Search over thickness of a hydrogen-capped film with (111) faces for the ionisation energy of C (diamond)

The aim is the thickness of a hydrogen-capped film with (111) faces at which C (diamond) has an ionisation energy of 3.709 eV, within 0.030 eV. Runs with PBEsol+D3 in GPAW 26.7.0 are used to find it. All calculations use crystal structures relaxed previously with PBEsol. Runs are available only at 4.1, 6.2, 8.2 and 10.3 Å.

Starting at 4.1 Å gives a value of 4.019 eV. With the extreme setting, the first result was too high. The search therefore continued on the one remaining side with 8.2 Å, which gave 3.572 eV. With the target between the values at 4.1 Å and 8.2 Å, the run at 6.2 Å comes next and gives 3.725 eV. The value is close enough to the target, so no further run is needed. The search took three runs.